The question here is at which biaxial strain in the (100) plane the band gap of BaSrO4 (Cmmm) reaches 5.46 eV, within 0.01 eV. I answered it with RS-DDH calculations in the unnamed code. The structures used here come from an earlier relaxation with r2SCAN, not with the method used for these values. Keep in mind that we can run it at -1, -0.5, 0, +0.5 and +1 %, and at no other setting.

Starting at 0 %, the result was 5.48 eV. This is above the target, but a single run doesn't show which way to move. A second run at +0.5 % gave 5.49 eV. A straight line through the last two runs reaches the target at about −1.00 %. The nearest setting available is −1 %, which gave 5.42 eV. Since the target falls between the results at −1 % and 0 %, I tried −0.5 %, which lies between them. The result was 5.45 eV. That meets the target within the tolerance, so there was no need to go further. In all, the search used four runs.